Selection from crystals of three elements on the basis of mean nearest-neighbour distance

We require a crystal, from 10 crystals of three elements, whose mean nearest-neighbour distance is 2.62 Å (tolerance 0.03 Å). Each candidate is calculated in turn with VASP 6.6.1 at the AM05 level. The following table gives the known mean atomic mass for every candidate.

| candidate | structure | mean atomic mass (u) |
|---|---|---|
| HgCdTe2 | P-4m2 | 142 |
| HfSiC2 | P3m1 | 58 |
| ScH2F | P4/mmm | 16 |
| CdPbS2 | C2/m | 96 |
| Nb2VSn | Ama2 | 89 |
| NbMnP2 | P-3m1 | 52 |
| BaPbO2 | R-3m | 94 |
| Cd2SeS | R-3m | 84 |
| Nb2PC | P6_3/mmc | 57 |
| B3PN2 | I-4m2 | 15 |

Past results for crystals of three elements suggest that a higher mean atomic mass mostly means a larger mean nearest-neighbour distance, and this is used to guide the search. The first candidate is Nb2PC, with a mean nearest-neighbour distance of 2.30 Å. This is below the target, so a crystal with a higher mean atomic mass was chosen next: Nb2VSn, whose mean atomic mass is 89 u. It gives 2.62 Å. That identifies the crystal sought. The search is complete after two runs.